The task is to find, among 11 crystals that contain magnesium, a crystal with a minimum direct gap of 3.26 eV, give or take 0.20 eV. We compute the candidates one by one with PBE in Quantum ESPRESSO 7.5. The relaxed structures come from PBEsol.

Known values of the mean atomic mass for the candidates:

| candidate | structure | mean atomic mass (u) |
|---|---|---|
| Mg4TeSe3 | P3m1 | 58 |
| MgSiO3 | R3c | 20 |
| MgCO3 | R-3c | 17 |
| MgZnSe2 | Cm | 62 |
| Mg3ZnSn2O8 | R-3m | 36 |
| Mg2SeS | P-4m2 | 40 |
| MgSiN2 | I-42d | 20 |
| MgCdH3F | Amm2 | 26 |
| MgZn2CdO4 | P3m1 | 41 |
| MgZn2CdO4 | Cm | 41 |
| MgS | wurtzite | 28 |

Among crystals that contain magnesium, mean atomic mass and minimum direct gap mostly move in opposite directions: a higher mean atomic mass tends to mean a smaller minimum direct gap. This guides our choice.

1. The first candidate is Mg3ZnSn2O8. Its minimum direct gap comes out as 1.38 eV.
2. Since the result is too low, the next candidate has a lower mean atomic mass: MgSiO3, at 20 u, giving 5.57 eV.
3. A straight line through the last two results puts the target at a mean atomic mass of about 29 u. Of the remaining crystals, MgS comes nearest (28 u). It gives 3.47 eV.

Summary: no hit. Expected mean atomic mass: between 28 u and 36 u, based on the results and the search rule. Untried candidates in that range: none. Closest result: MgS, with 3.47 eV.